### Finding a crystal with a chosen minimum direct gap among crystals of space group P2_1/c

Question: which of 15 crystals of space group P2_1/c reaches a minimum direct gap of 3.312 eV, within 0.200 eV? I answer it one calculation at a time, with PBEsol in Quantum ESPRESSO 7.5. I start from the formation energies calculated earlier for each candidate.

| candidate | formation energy (eV/atom) |
|---|---|
| Ca2TaBiO6 | -2.529 |
| NaLa2TaO6 | -3.147 |
| TiSiO4 | -2.905 |
| RuSbS | -0.533 |
| WMoO6 | -2.042 |
| YNbO4 | -3.171 |
| LiLa2TaO6 | -3.207 |
| OsSbS | -0.323 |
| BaSnO2 | -2.045 |
| KLa2TaO6 | -3.096 |
| CaLa2TiO6 | -3.388 |
| SnSiO4 | -2.187 |
| BaPS3 | -1.232 |
| YTaO4 | -3.283 |
| LiBO2 | -2.438 |

I rely on a trend seen in earlier results for crystals of space group P2_1/c: a higher formation energy usually means a smaller minimum direct gap.

I begin with Ca2TaBiO6 and get a minimum direct gap of 0.152 eV. Too low a result was obtained, and the next candidate, CaLa2TiO6, was picked for its lower formation energy of -3.388 eV/atom. Its result is 3.347 eV. That matches 3.312 eV, so the search ends here.